We have 11 bismuth-doped crystals and want the one whose maximum gap near the Fermi level is 1.749 eV, within 0.060 eV. Each candidate gets its own r2SCAN calculation in VASP, one after another. The earlier calculations give us the distance to the site's neighbours of every candidate, as the table shows:

| candidate | crystal structure | defect | mean distance to neighbours (Å) |
|---|---|---|---|
| SiB3 | Imma | Bi-doped, cell of 64 atoms | 2.2064 |
| CdAs2 | I4_122 | Bi-doped, cell of 24 atoms | 2.8348 |
| TiZn2O4 | P4_322 | Bi-doped, cell of 28 atoms | 2.2075 |
| Si3N4 | I-43d | Bi-doped, cell of 28 atoms | 2.1646 |
| Hf2SiSnO8 | Pmmm | Bi-doped, cell of 36 atoms | 2.2192 |
| Pb6Te5Se | P-3m1 | Bi-doped, cell of 36 atoms | 3.1051 |
| HfSn3S8 | R-3m | Bi-doped, cell of 24 atoms | 2.7199 |
| AlAs | zinc blende | Bi-doped, cell of 54 atoms | 2.6379 |
| Si7Ge | Pm | Bi-doped, cell of 32 atoms | 2.6524 |
| Si2Ge | C2/m | Bi-doped, cell of 24 atoms | 2.6425 |
| B5Sb2AsP2 | R3m | Bi-doped, cell of 30 atoms | 2.2722 |

So, going by earlier results for bismuth-doped crystals, a larger distance to the site's neighbours mostly means a smaller maximum gap near the Fermi level, and that is how the candidate is chosen.

The first calculation is for Bi-doped AlAs, and the result is 1.639 eV.

The value is too low. The next choice is therefore Bi-doped B5Sb2AsP2, which has a smaller distance to the site's neighbours of 2.2722 Å, and its result is 0.461 eV.

That went the wrong way: Bi-doped B5Sb2AsP2 takes us further from the target, which shows the distance to the site's neighbours alone doesn't decide it. We keep going. Since that is too low, Bi-doped Si3N4, with a smaller distance to the site's neighbours of 2.1646 Å, is next. Result: 1.767 eV.

This is the one we wanted, and the search ends after three runs.